Finding a wanted band gap within films that contain bismuth

Which of 12 films that contain bismuth has a band gap of 0.417 eV, within 0.070 eV? To answer this, PBE calculations in the unnamed plane-wave code were run for one candidate at a time.

Earlier calculations had already given the mean nearest-neighbour distance for every candidate. These values are shown in the table.

| candidate | crystal structure | film | mean nearest-neighbour distance (Å) |
|---|---|---|---|
| YSc3In3Bi2N9(010) | – | 7 Å, Bi at the surface | 2.2835 |
| GaIn4Bi3As2(100) | I-4m2 | 6.9 Å | 2.7695 |
| Na3BiO4(100) | I-42m | 5.2 Å | 2.0884 |
| Li2NbBiO6(11-20) | R-3 | 7.9 Å | 1.9474 |
| BiSbSe3(100) | Pnma | 5.8 Å | 2.7086 |
| InBi(11-20) | NiAs type | 8.7 Å | 3.1528 |
| La4BiSb(100) | I4mm | 9.4 Å | 3.2896 |
| PbBi(110) | P4/mmm | 12.5 Å | 3.4262 |
| Bi2Sb2Te5Se(010) | Cm | 4.3 Å | 2.7713 |
| BiSeCl(010) | Pnma | 8.3 Å | 2.6628 |
| Y2Ni2BiSb(11-20) | R3m | 4.5 Å | 2.5641 |
| Al4BiSbAs2(11-20) | R3m | 10.7 Å | 2.5330 |

Among films that contain bismuth, a larger mean nearest-neighbour distance had mostly gone with a smaller band gap in earlier results. The search used this as a guide, within films that contain bismuth only.

1. First, YSc3In3Bi2N9(010) was calculated. Its band gap came out as 0.651 eV.
2. Since the value exceeded the target, Al4BiSbAs2(11-20) was chosen for its larger mean nearest-neighbour distance of 2.5330 Å. Its result was 0.381 eV.

It matched 0.417 eV within the tolerance, which identified it as the crystal looked for. The search took two runs.